The task: find the share of Zr replaced by Hf at which ZrPtGe (half-Heusler) has a volume per atom of 19.00 Å³, within 0.01 Å³. We use PBEsol in GPAW for each run. Keep the available settings in mind. They are 0, 25, 50, 75 and 100 %, and nothing in between.

Our first setting is 0 %. It gives 19.18 Å³. The first run sat at one end of the settings, and the value was too high. There is nowhere to go but the other way. So the next run uses 25 %, which gives 19.14 Å³. Right direction, not far enough. We continue to 50 % and get 19.10 Å³. Good direction, but we need more. At 75 % the result is 19.05 Å³. A straight line through the last two points meets the target at roughly 100 %. So we try 100 % next. The result is 19.01 Å³. The search ends here, after five runs, since this result meets the target within the tolerance.